## Which of the crystals of space group Cm has the density we want

To find, among 10 crystals of space group Cm, the one with a density of 10.721 g/cm³, within 0.200 g/cm³, I calculated the candidates one by one using LDA in GPAW 26.7.0.

For every candidate the mean atomic mass was already available, as the table below shows.

| candidate | mean atomic mass (u) |
|---|---|
| Hg4Se3S | 133.9 |
| GeSnS2 | 63.9 |
| TaCrWAsP2 | 92.3 |
| Si5Ge3Sn4 | 69.4 |
| TaSiGe | 93.9 |
| GaAlAs2 | 61.6 |
| Zn3CdO4 | 46.6 |
| Zn3CdSe4 | 78.1 |
| Zn3CdS4 | 54.6 |
| Y4ZrHfSi2O14 | 41.2 |

Since earlier results for crystals of space group Cm show that a higher mean atomic mass mostly comes with a higher density, I let this guide the choice.

I started with Zn3CdO4, whose density came out at 6.351 g/cm³. This was too low, which called for a higher mean atomic mass. I chose TaCrWAsP2 at 92.3 u, and the result was 10.773 g/cm³. That matches 10.721 g/cm³, so this crystal is the one the search was after.